The question addressed here is which of 10 crystals of space group C2/m has a formation energy of -2.0458 eV/atom, within 0.0700 eV/atom. The formation energy is calculated for one candidate at a time with r2SCAN in GPAW 26.7.0.

For all candidates, the mean atomic mass is available beforehand and appears in the table that follows.

| candidate | mean atomic mass (u) |
|---|---|
| Ge5TeSe4 | 80.66 |
| Ta3W2C5 | 97.06 |
| Ta3Al2C5 | 65.69 |
| LiPSe2 | 48.96 |
| YSc2N3 | 36.81 |
| TaNb5C2N4 | 60.46 |
| Hf2Ti5N7 | 49.60 |
| Hf2TaNb2C5 | 78.38 |
| ZrWSn2Se4S4 | 79.72 |
| ZrTiO4 | 33.85 |

Among crystals of space group C2/m, previous calculations indicate that a higher mean atomic mass generally accompanies a higher formation energy. The search is directed accordingly. Starting with Hf2Ti5N7, the calculated formation energy amounts to -1.8893 eV/atom. This result is too high, so a crystal with a lower mean atomic mass is taken next: LiPSe2, whose mean atomic mass is 48.96 u. It gives -0.5687 eV/atom. For LiPSe2, the result moved away from the target in spite of the rule of thumb. Evidently the mean atomic mass is not all that matters, and further candidates are considered. Since the value exceeds the target, the search turns to a crystal with a lower mean atomic mass, namely ZrTiO4 (33.85 u). The result is -3.4717 eV/atom. The last two results, taken along a straight line, suggest a mean atomic mass near 41.27 u. Among those not yet calculated, YSc2N3 comes closest at 36.81 u. Its result is -2.0689 eV/atom. Accordingly, this is the crystal sought, and no further candidates need to be examined.